Finding the pressure at which LiBC (P6_3/mmc) reaches a wanted c-axis lattice thermal conductivity at 300 K

We look for the pressure at which LiBC (P6_3/mmc) has a c-axis lattice thermal conductivity at 300 K of 17.7 W/(m K) (to within 0.5 W/(m K)), using PET-MAD-S 1.6 in UPET 0.3.1. Runs can be performed at 0, 3, 6 and 12 GPa, but not at any intermediate setting.

Starting at 6 GPa, we obtain 21.9 W/(m K). This is too high, and one run does not show which way to go, so we try 3 GPa, which gives 19.7 W/(m K). Drawing a straight line through the latest two points puts the target near 0.3 GPa. At 0 GPa, the closest setting, the result is 18.0 W/(m K). This matches the target of 17.7 W/(m K) within the tolerance, so the search ends.